### Formation energy target across crystals that contain boron

Search across 11 crystals that contain boron. Target formation energy: -0.6356 eV/atom ± 0.0300 eV/atom. Each candidate is run with LDA in the unnamed plane-wave code. Available beforehand: mean atomic mass for every candidate.

| candidate | mean atomic mass (u) |
|---|---|
| AlGa3B2Sb5As (Cm) | 78 |
| Sc3B5N8 (P3m1) | 19 |
| In3B5N8 (P3m1) | 32 |
| B2PN (Cm) | 17 |
| FeCoPt2B4 (Pm) | 69 |
| B4PN3 (Pmm2) | 15 |
| AlBAsN (P-6m2) | 32 |
| AlBSbN (P-6m2) | 43 |
| Mn2FeCoB4 (Pm) | 33 |
| Co2MoB4 (Immm) | 37 |
| B4SbN3 (Pmm2) | 26 |

Earlier results on crystals that contain boron show a trend: where mean atomic mass is higher, formation energy is mostly higher. Candidates are chosen with this in mind. AlBSbN is run first and gives 0.2191 eV/atom. The result is above target, so B4PN3, with a lower mean atomic mass of 15 u, is next. It gives -0.6510 eV/atom. Search closed. B4PN3 reaches -0.6510 eV/atom against a target of -0.6356 eV/atom.